**A target mean nearest-neighbour distance among crystals that contain rubidium**

Which of 11 crystals that contain rubidium has a mean nearest-neighbour distance of 3.084 Å, within 0.050 Å? The mean nearest-neighbour distance is calculated with MACE-MPA-0 in MACE 0.3.16, one candidate at a time. Candidates with their known mean atomic mass:

\begin{tabular}{lrr}
\hline
candidate & structure & mean atomic mass (u) \\
\hline
RbNbO3 & Amm2 & 45.3 \\
RbHf2AlO6 & P4/mmm & 56.5 \\
RbLiTaNbO6 & R3m & 46.2 \\
Cs2Rb2CuIrC4 & P3m1 & 74.1 \\
CsRbP2H4O8 & Pm & 25.8 \\
RbBe2BO3F2 & R32 & 22.3 \\
RbK2AuO & P4/mmm & 75.3 \\
RbOs2O6 & Fd-3m & 62.4 \\
RbKPd3Te4 & Fdd2 & 106.0 \\
RbCaIBr2 & Pmma & 82.5 \\
CsRbSnBr2Cl4 & I-4m2 & 71.0 \\
\hline
\end{tabular}

For crystals that contain rubidium, earlier results link a higher mean atomic mass to a larger mean nearest-neighbour distance in most cases, which helps pick the next candidate.

For RbNbO3, the first candidate, the mean nearest-neighbour distance comes out as 2.100 Å. Since the value is too low, RbCaIBr2 is tried next for its higher mean atomic mass of 82.5 u. It gives 3.079 Å. This is the crystal that was looked for, so the search ends.